Goal of this workflow: among 10 crystals of space group Amm2, find one whose effective hole mass is within 0.060 mₑ of 0.401 mₑ. The candidates are calculated one at a time in VASP at the PBE level. Earlier calculations give the band gap of all candidates, collected in the following table.

```
candidate,band gap (eV)
CsScHf2O6,3.44
MnCd3S4,0.55
KZr2BiO6,3.38
Ag4SeS,0.69
NaLaZr2O6,3.47
KTi2BiO6,2.53
KHf2BiO6,3.47
ZrHf2MoO8,0.77
Si7Ge,0.51
HfGeO3,2.52
```

Among crystals of space group Amm2, a larger band gap has mostly gone with a larger effective hole mass in earlier results, and the search uses this to choose candidates.

First up is MnCd3S4. The calculation gives an effective hole mass of 0.301 mₑ.

Since we fell short, the next choice is ZrHf2MoO8, with a larger band gap of 0.77 eV. Its result is 1.725 mₑ.

We need to come down, so we try Ag4SeS, whose band gap of 0.69 eV is smaller. The calculation gives 0.396 mₑ.

The result lies within the tolerance, which makes this crystal the answer.